Consider MgO2 (Pa-3). Calculations with r2SCAN in the unnamed plane-wave code are used to find the biaxial strain in the (001) plane at which its mean nearest-neighbour distance equals 1.6495 Å, to within 0.0020 Å. Runs are available only at -4.5, -3, -1.5 and 0 %, and no intermediate settings may be used.

We begin at 0 % and obtain 1.6846 Å. At this stage the value is too high. It is known that stretching a crystal usually moves its atoms apart, and so the setting -1.5 % should bring the value closer to the target. The run gives 1.6727 Å. Drawing a straight line through the last two results, we expect the target near -4.4 %. We therefore run at -4.5 %, the closest setting available, and obtain 1.6507 Å. That is close enough to 1.6495 Å to meet the tolerance, and the search is therefore finished.